One of 12 crystals that contain calcium is to be identified whose Young's modulus comes to 139.63 GPa, within 6.00 GPa. The candidates are calculated in turn with PBE in VASP 6.6.1. From earlier calculations, the formation energy of the candidates is as follows.

```
candidate         structure  formation energy (eV/atom)
CsCaIBr2               Pmma                     -1.9556
CaGe2                I4/mmm                     -0.3009
BaCa3S                Pm-3m                     -0.6341
CaTiSO2                P3m1                     -2.5175
Ca3SbAs                Pmm2                     -0.9155
Ca2ZnCdS4            P4/mmm                     -1.2479
CaO               rock salt                     -2.9673
CaSnO3     cubic perovskite                     -2.0985
CaMgRh4O8             F-43m                     -1.3369
CaSnSO2              P4/mmm                     -1.5337
Ca2WSeO8                I-4                     -2.1491
CaZrSO2              P4/mmm                     -2.6216
```

Within crystals that contain calcium, those with a higher formation energy have in earlier results mostly shown a lower Young's modulus. The next candidate is chosen with this in mind.

The search begins with CaGe2. Its Young's modulus is 46.29 GPa.

The value lies below the target. Choosing a lower formation energy, the next candidate is CaSnSO2 at -1.5337 eV/atom, giving 140.50 GPa.

Since this crystal matches the target of 139.63 GPa, the search concludes with it.